# Finding the pressure that gives ZnGa6SiN8 (Pm) a chosen minimum direct gap

This section determines the pressure that brings the minimum direct gap of ZnGa6SiN8 (Pm) to 1.73 eV within 0.02 eV. The calculations use PBEsol+D3 in GPAW 26.7.0. Before these calculations, we relax the crystal structures with PBEsol. Our calculations admit no settings other than 0, 3, 6, 9 and 12 GPa.

The first run, at 0 GPa, gives 1.63 eV. With the first run at the outermost setting and its value too low, all remaining settings lie on a single side. The calculation therefore continues with 3 GPa, which yields 1.72 eV. This lies within the tolerance, and the search ends after two runs.